# Density of Ti6AlInC2 (Pmma) as a function of biaxial strain in the (100) plane

For Ti6AlInC2 (Pmma), the biaxial strain in the (100) plane is sought at which the density equals 5.295 g/cm³, with a tolerance of 0.020 g/cm³. The values are obtained from calculations with PBEsol in GPAW 26.7.0. Calculations can be performed only at the following settings: -1.5, 0, +1.5 and +3 %.

The first run, at 0 %, gives 5.188 g/cm³.

It is known that stretching a crystal usually lowers its density. As the value at this stage is too low, the search proceeds to -1.5 %, which gives 5.293 g/cm³.

This result meets the target of 5.295 g/cm³: at -1.5 %, the value is 5.293 g/cm³. The search required two runs in total.